# Finding the biaxial strain in the (010) plane that gives Li2Pd7Pt7 (Cm) a wanted volume per atom

This entry determines, by PBE calculations in Quantum ESPRESSO, the biaxial strain in the (010) plane at which Li2Pd7Pt7 (Cm) attains a volume per atom of 14.75 Å³ within 0.03 Å³. I can only run calculations at the following settings: -1.6, -0.8, 0, +0.8 and +1.6 %.

At 0 % the result is 15.00 Å³. With the value too high at this point, I use the fact that stretching a crystal usually gives it more volume. Accordingly I run −1.6 % next, which gives 14.75 Å³. This result lies close enough to 14.75 Å³, and the search ends after two runs.